Screening crystals that contain tantalum by density

Among 10 crystals that contain tantalum, we look for one with a density of 9.57 g/cm³ within 0.20 g/cm³. PBE calculations in the unnamed plane-wave code handle one candidate after the other. The following table gives the known mean atomic mass for all candidates.

| candidate | mean atomic mass (u) |
|---|---|
| TaCo8NiW2 (Pmm2) | 89.90 |
| Ta3Se2 (Aem2) | 140.16 |
| SrLi2Ta2O7 (I4/mmm) | 47.95 |
| TiTaAg2 (P2/m) | 111.14 |
| HfTaMoC3 (P3m1) | 81.90 |
| TaVCN (Pmm2) | 64.48 |
| LuTaO4 (P-4m2) | 69.99 |
| Ti2TaNbMo4 (P2/m) | 94.17 |
| Ti4Ta2NbVSi8 (Cmmm) | 57.62 |
| ZrHf2Ta3Sb2 (Pm) | 154.32 |

For crystals that contain tantalum, earlier results link a higher mean atomic mass to a higher density in most cases, and the choice of the next candidate follows this trend.

The search begins with SrLi2Ta2O7, which gives 6.54 g/cm³. Too low, so we choose Ti2TaNbMo4, whose mean atomic mass is higher at 94.17 u. Its result is 9.52 g/cm³. This crystal reaches the target of 9.57 g/cm³ within the tolerance, and the search stops.